### Pressure needed for a given minimum direct gap in H3C5 (P2_1/c)

For H3C5 (P2_1/c), the pressure is sought at which the minimum direct gap comes to 3.047 eV (within 0.020 eV). The runs use SCC-DFTB+LJ in DFTB+. Before these calculations, each structure was relaxed with HSE06+D3. Only the settings 0, 2, 4 and 6 GPa are available for runs.

First run: 0 GPa, giving 3.088 eV.

The value from the first run, taken at an end of the range, is too high. This leaves the settings on one side only, and 4 GPa comes next, giving 2.891 eV.

The runs at 0 GPa and 4 GPa bracket the target. A run at 2 GPa, between them, gives 2.986 eV.

Result: no setting qualifies. The neighbours 0 GPa and 2 GPa bracket 3.047 eV without reaching the tolerance. 0 GPa is nearer, with 3.088 eV. On a straight line between them, 3.047 eV is reached at about 0.8 GPa.

In order, the runs were as follows.

| pressure (GPa) | minimum direct gap (eV) |
|---|---|
| 0 | 3.088 |
| 4 | 2.891 |
| 2 | 2.986 |